Among 8 crystals of two elements, which one reaches a minimum direct gap of 0.700 eV, within 0.080 eV? We calculate the minimum direct gap with revPBE+D3 in GPAW 26.7.0, candidate by candidate. The crystal structures were relaxed beforehand with PBE.

For each candidate, the mean atomic mass is already known:

| candidate | structure | mean atomic mass (u) |
|---|---|---|
| Cu2Te | C2/c | 84.90 |
| In2O3 | C2/m | 55.53 |
| GaP | wurtzite | 50.35 |
| Na2S | antifluorite | 26.01 |
| Ga2O3 | C2/m | 37.49 |
| SnC | zinc blende | 65.36 |
| Si3N4 | P6_3/m | 20.04 |
| ZnS | zinc blende | 48.72 |

Earlier results for crystals of two elements show a trend. Those with a higher mean atomic mass mostly have a smaller minimum direct gap. We use this to guide the choice.

1. The search begins with In2O3, which gives 0.850 eV.
2. We are above the target. We pick a crystal with a higher mean atomic mass. That is SnC, with 65.36 u, and it gives 0.754 eV.

This is the crystal we wanted. No further candidates are needed.